The goal was to find, among 11 crystals that contain selenium, a crystal with a density of 5.809 g/cm³, give or take 0.200 g/cm³. Candidates were calculated one by one with PBEsol in VASP.

The table gives the mean atomic mass of each candidate, known in advance.

<table>
<tr><th>candidate</th><th>structure</th><th>mean atomic mass (u)</th></tr>
<tr><td>ScSe</td><td>rock salt</td><td>61.96</td></tr>
<tr><td>Zn2BeSe3</td><td>Immm</td><td>62.78</td></tr>
<tr><td>Sn2TeSe</td><td>C2/m</td><td>111.00</td></tr>
<tr><td>VGaSe2</td><td>R-3m</td><td>69.65</td></tr>
<tr><td>Cd8Te4Se3S</td><td>P3m1</td><td>104.92</td></tr>
<tr><td>Pd4Se</td><td>P-42_1c</td><td>100.93</td></tr>
<tr><td>Pb4Se3S</td><td>R-3m</td><td>137.22</td></tr>
<tr><td>SrMg3Se4</td><td>Pm-3m</td><td>59.55</td></tr>
<tr><td>Zn4HgTe2Se3</td><td>R3m</td><td>95.42</td></tr>
<tr><td>Mg5TeSeS3</td><td>R3m</td><td>42.43</td></tr>
<tr><td>SrLi2Nb2Se7</td><td>I4/mmm</td><td>70.01</td></tr>
</table>

This rule held for crystals that contain selenium in earlier results: those with a higher mean atomic mass mostly had a higher density. It shaped the order of the search.

First came Pb4Se3S, and its density turned out to be 8.225 g/cm³. That was too high, so the next candidate had a lower mean atomic mass: Cd8Te4Se3S, with 104.92 u. It gave 5.676 g/cm³. This was the crystal in question, since its value lay within the tolerance of the target.